**Searching among crystals of space group R3m for a chosen mean nearest-neighbour distance**

Goal: find which of 13 crystals of space group R3m has a mean nearest-neighbour distance of 2.31 Å, within 0.03 Å. We calculate the mean nearest-neighbour distance one candidate at a time with r2SCAN in the unnamed plane-wave code. Known beforehand for all candidates, the mean atomic mass is:

| candidate | mean atomic mass (u) |
|---|---|
| HfNbC | 94 |
| MgZn3O4 | 36 |
| CdPbTeSe | 132 |
| GaInSbP | 84 |
| LaY | 114 |
| Si6GeC | 32 |
| Nb3AlRu8 | 93 |
| LiTlIBr | 105 |
| Ta3AlNi8 | 87 |
| ZnS | 49 |
| InHgPSe | 106 |
| GeSn2C | 81 |
| Ga7Sb2As4P | 76 |

For crystals of space group R3m, earlier results link a higher mean atomic mass to a larger mean nearest-neighbour distance in most cases. That guides which candidate comes next.

We begin the search at LiTlIBr, which yields 3.03 Å.

That is too high, so we move to a crystal with a lower mean atomic mass: ZnS, at 49 u. It gives 2.33 Å.

The result meets the target of 2.31 Å, so this crystal is the answer.